Finding the biaxial strain in its plane at which VTe2 (single layer) reaches a target film height

The aim was to find the biaxial strain in its plane that brings the film height of VTe2 (single layer) to 3.43 Å, within a tolerance of 0.01 Å, on the basis of LDA calculations carried out in Quantum ESPRESSO 7.5. Runs can be carried out only at 0, +1, +2 and +3 %, with no intermediate settings.

At 0 %, the initial run returns 3.46 Å. With the first run placed at one end of the range of settings and its result too high, all remaining candidates lie on a single side. Among them, +1 % comes next, and it gives 3.43 Å. The value is within the tolerance, which ends the search.